I looked for the thickness of a film with (11-20) faces at which the mean nearest-neighbour distance of Ca2PI (R-3m) reaches 2.910 Å, within 0.006 Å, by calculating it with r2SCAN in VASP. Only 4.3, 8.6, 12.9 and 17.2 Å can be used as settings.

Starting at 4.3 Å, I obtain 2.810 Å.

The value from the first run, taken at an end of the range, was too low. The settings left to try all lie on the same side of it. Of these, 8.6 Å is next, with a result of 2.878 Å.

The change was in the right direction but too small. Going further, to 17.2 Å, gives 2.930 Å.

Because the results at 8.6 Å and 17.2 Å lie on either side of the target, I tried 12.9 Å next. This gives 2.909 Å.

With 2.909 Å at 12.9 Å, the target is met after four runs.